The aim here is to find the biaxial strain in the (001) plane at which the volume per atom of Si2GeO6 (C222) reaches 15.09 Å³, within 0.01 Å³. The calculations use PBE in Quantum ESPRESSO 7.5. Calculations were possible only at 0, +0.75, +1.5 and +2.25 %.

We start at +1.5 %, which gives 15.01 Å³. The value so far is too low. Since stretching a crystal usually gives it more volume, the next setting should lie on the side that corrects this, so we try +2.25 %, which gives 15.09 Å³. With this result inside the tolerance, we can stop the search.